To find a crystal among 12 crystals of space group P2/m that contain nitrogen whose density equals 6.1 g/cm³ within 0.2 g/cm³, we calculated the density candidate by candidate using PBE in GPAW 26.7.0.

As a guide to the search, the table below lists the mean atomic mass of each candidate, which is already known.

| candidate | mean atomic mass (u) |
|---|---|
| HfTi2TaN4 | 63.90 |
| HfWMo2N4 | 76.28 |
| VCrW2N4 | 65.83 |
| ZrHf2NbN4 | 74.64 |
| Zr2HfN3 | 67.16 |
| ScAlGa2N4 | 33.43 |
| Ti8Al4CN3 | 34.06 |
| HfTi2VN4 | 47.65 |
| ScAlGaInN4 | 39.06 |
| HfTi2NbN4 | 52.89 |
| Ti2TaNbN4 | 53.20 |
| ScAlIn2N4 | 44.70 |

Earlier results for crystals of space group P2/m that contain nitrogen show that those with a higher mean atomic mass mostly also have a higher density, and this trend guided the choice among the candidates.

The search started with ZrHf2NbN4, whose density comes out as 10.7 g/cm³. As the value lies above the target, the search continued with ScAlIn2N4, which has a lower mean atomic mass of 44.70 u and gives 6.5 g/cm³. A straight line through the last two results puts the target at a mean atomic mass of about 41.85 u. Of those left, ScAlGaInN4 comes nearest (39.06 u), and it gives 6.1 g/cm³. This candidate is accordingly the crystal in question, which brought the search to an end.